Exercise: tuning the band gap of Li2AlGaTe4 (Pc) through the share of Te replaced by Se

Exercise: find the share of Te replaced by Se for which the band gap of Li2AlGaTe4 (Pc) equals 1.955 eV to within 0.030 eV. We use PBEsol, as implemented in SIESTA 5.4.2. Only the settings 0, 37.5, 50, 75 and 100 % are available for the calculations.

Step 1: run at 0 %. The value is 1.847 eV. A first result below the target at the outermost setting leaves only one direction open. The search therefore turns to 37.5 % and finds 1.956 eV.

This is within the tolerance. The search ends here. For exactly 1.955 eV, interpolation between the runs suggests about 37.2 %.